The question is which of 10 crystals that contain gallium has a Young's modulus within 5.0 GPa of 56.9 GPa. Calculations with MACE-MPA-0 in MACE are made for one candidate after another.

For each candidate, the mean nearest-neighbour distance is available from earlier calculations. The table that follows gives these values.

| candidate | structure | mean nearest-neighbour distance (Å) |
|---|---|---|
| Al2Ga2Sb3As | Pm | 2.59 |
| Sc3Ga4InO12 | C2/m | 1.99 |
| AlGaBi2 | Pmc2_1 | 2.77 |
| Li3AlGa2O6 | Cm | 1.81 |
| ScAlGa6In4N12 | Cm | 1.99 |
| GaIn5As3N3 | Cm | 2.26 |
| GaTlP2 | R3m | 2.44 |
| Ga3In2Sb5 | Imm2 | 2.72 |
| GaAuS2 | P3m1 | 2.34 |
| Al3GaSe6 | R3 | 2.53 |

Earlier results for crystals that contain gallium show that those with a larger mean nearest-neighbour distance mostly have a lower Young's modulus. This guides the choice of candidates.

The first candidate is Sc3Ga4InO12. Its Young's modulus comes out as 198.7 GPa. Since the result lies above the target, a crystal with a larger mean nearest-neighbour distance is taken next: AlGaBi2, at 2.77 Å, which gives 45.4 GPa. A straight line through the last two points indicates a mean nearest-neighbour distance of about 2.71 Å, and Ga3In2Sb5, whose mean nearest-neighbour distance of 2.72 Å is the nearest among the rest, returns 57.2 GPa. The target was 56.9 GPa, and this result lies within the tolerance. This crystal is therefore the one that was sought.